**Screening crystals of the WC type for a given shear modulus**

The aim is to find, among 10 crystals of the WC type, one whose shear modulus equals 100.6 GPa within 7.0 GPa. Candidates are calculated one at a time with PET-MAD-S 1.6, using UPET 0.3.1. Earlier calculations provide the volume per atom of each candidate, listed as follows.

| candidate | volume per atom (Å³) |
|---|---|
| HfS | 17.1 |
| GaP | 17.4 |
| TaN | 10.7 |
| WN | 10.1 |
| SrLa | 42.6 |
| NbN | 11.0 |
| AuRu | 15.4 |
| LuMg | 26.1 |
| CrN | 8.1 |
| ZrS | 18.1 |

Earlier results for crystals of the WC type show that those with a larger volume per atom mostly have a lower shear modulus. This guides the choice of candidates. For SrLa, the first candidate, the shear modulus comes out as 9.4 GPa. To raise the result, we select LuMg, with a smaller volume per atom of 26.1 Å³. Its value is 14.2 GPa. The value is too low. We therefore turn to HfS, whose volume per atom is smaller at 17.1 Å³, and obtain 105.6 GPa. This matches the target of 100.6 GPa, so the search ends with this crystal.